**Adjusting the biaxial strain in the (001) plane to set the density of WO2 (rutile)**

For WO2 (rutile), we searched for the biaxial strain in the (001) plane yielding a density of 11.32 g/cm³ within 0.04 g/cm³, with each run calculated at the LDA level in VASP 6.6.1. Runs can be carried out only at -3, -1.5, 0, +1.5 and +3 %, with no intermediate settings.

Starting at +1.5 %, we obtain 10.80 g/cm³.

So far the value is too low. It is known that stretching a crystal usually lowers its density, and the search therefore continues with -1.5 %, for which we obtain 11.24 g/cm³.

Moving in the same direction to -3 %, since the last step had not gone far enough, we find 11.42 g/cm³.

Although the target of 11.32 g/cm³ falls between the results for -3 % and -1.5 %, which are neighbours among the available settings, neither lies within the tolerance. We therefore report -1.5 % as the closest setting, with 11.24 g/cm³. A straight line through the two results crosses the target at about -2.2 %.